### Adjustment of strain along [0001] under uniaxial stress for a prescribed uniaxial stress of Zn3Cd2Se2S3 (R3m)

Calculations with LDA in SIESTA 5.4.2 were used to determine the strain along [0001] under uniaxial stress at which the uniaxial stress of Zn3Cd2Se2S3 (R3m) reaches 1.44 GPa, within 0.30 GPa. No settings other than -3, -1.5, +1.5 and +3 % were considered in the calculations.

The search is started at -3 %, where -2.73 GPa is obtained.

The next run used -1.5 %, which gave -1.40 GPa. This setting was chosen on the side indicated by physics, since more stretching needs more tensile stress and the preceding value was too low.

A straight line through the last two runs reaches the target at about +1.7 %. The nearest available setting is +1.5 %, which gives 1.46 GPa.

The target 1.44 GPa is thereby reached within the tolerance, and no further runs were made.